# A search over the biaxial strain in the (010) plane for a given density of Ti2NbWO8 (P2/m)

Using PBE in SIESTA, we searched for the biaxial strain in the (010) plane at which the density of Ti2NbWO8 (P2/m) equalled 6.11 g/cm³ within 0.01 g/cm³. Runs could be carried out only at -2, -1, 0, +1 and +2 %, so the search was restricted to these settings.

We began at -1 % and obtained 6.24 g/cm³. Given a value that was too high, and given that stretching a crystal usually lowers its density, the search moved to 0 %. The calculation returned 6.18 g/cm³. Drawing a straight line through the last two results, we estimated the target at about +1.2 %. We ran at +1 %, the nearest available setting, and obtained 6.11 g/cm³. With the result inside the tolerance around the target of 6.11 g/cm³, the search finished after three runs.